The aim is to find the biaxial strain in the (010) plane at which the density of Nb4AsP3 (C2) reaches 6.981 g/cm³, within 0.010 g/cm³. Calculations with PET-MAD-S 1.6 in UPET are used to answer this. Only the settings -2, -1, 0, +1 and +2 % were available for the runs.

We start at +2 %, where the calculation yields 6.695 g/cm³. At this point the result is too low. It is known that stretching a crystal usually lowers its density. This points the search toward +1 %, where the value is 6.765 g/cm³. A straight line through the last two runs reaches the target at about -2.1 %. The nearest available setting is -2 %, which gives 6.976 g/cm³. The result lies within the tolerance, and the search is complete after three runs.